**Target maximum atomic spin moment among crystals that contain ruthenium**

Among 14 crystals that contain ruthenium, one with a maximum atomic spin moment of 0.95 μB, within 0.20 μB, was sought. Each candidate was calculated in turn with PBE+U in VASP 6.6.1. For each candidate the volume per atom was known from earlier calculations, as listed in the following table.

```
candidate     structure  volume per atom (Å³)
Sr4CrRuO8          Cmmm                  13.9
EuRu2C2            Fddd                  14.1
Gd5Al2Ru3         I2_13                  23.0
Ca3VRuO7           I4mm                  12.2
YVRu2O7            C2/c                  11.3
Mn3AgRu4O12        Im-3                  10.9
Eu2Mn9Ru3As7        P-6                  15.0
EuGa10Ru2          Cmcm                  17.3
EuNi5Ru4Si4      I4/mcm                  13.8
Sr8Mn3RuO16      I4/mmm                  13.8
Sr3VRu2O9      P6_3/mmc                  12.5
Ba4CrRuO8        P4/mmm                  15.5
Mn3CdRu4O12        Im-3                  10.9
Eu2Ru5Ge9        I4/mmm                  17.1
```

Earlier results for crystals that contain ruthenium showed that those with a larger volume per atom mostly had a larger maximum atomic spin moment. This guided the choice of candidates.

First, Ba4CrRuO8 was calculated: 2.73 μB. Since the value exceeded the target, Sr3VRu2O9, with its smaller volume per atom of 12.5 Å³, was taken next, giving 0.97 μB. This crystal met the target within the tolerance, so the search ended here.